**Finding a crystal with a chosen formation energy among crystals that contain aluminium**

Which of 16 crystals that contain aluminium has a formation energy of -1.5252 eV/atom, within 0.0600 eV/atom? The formation energy is calculated for one candidate at a time with PET-OMAD-S in UPET 0.3.1. Earlier calculations provide the volume per atom for all candidates, shown in the table.

\begin{tabular}{lr}
\hline
candidate & volume per atom (Å³) \\
\hline
InAlN2 (Cm) & 12.8 \\
Al2GaAs3 (Cmc2\_1) & 22.9 \\
Al2Ga3AsN4 (R3m) & 13.2 \\
Al3InBi3As (Cm) & 30.7 \\
MgAl4 (C2/m) & 17.3 \\
Al2Ga2InP5 (Imm2) & 21.2 \\
Al4SbAsP2 (R3m) & 23.0 \\
Ti6TaNb5Al12 (I4mm) & 16.1 \\
Al3B3SbN5 (Amm2) & 13.0 \\
Al4GaIn3As8 (Amm2) & 24.7 \\
BaAl2Ga2 (I4/mmm) & 22.4 \\
ScAl2InSb4 (Pmm2) & 31.8 \\
Sc4Al2InN7 (Cm) & 10.6 \\
AlAg8 (I4/mmm) & 16.4 \\
ScAlN2 (P4/mmm) & 9.9 \\
ScAlGaN3 (I4mm) & 9.7 \\
\hline
\end{tabular}

For crystals that contain aluminium, earlier results suggest that the formation energy is mostly higher where the volume per atom is larger. The choice of candidates follows this trend.

The search starts with MgAl4, whose formation energy comes out as 0.0226 eV/atom.

The result is above the target. The next candidate, ScAlN2, has a smaller volume per atom of 9.9 Å³ and gives -1.5667 eV/atom.

Since the value is within the tolerance, this crystal is the answer, and no further crystals need to be checked.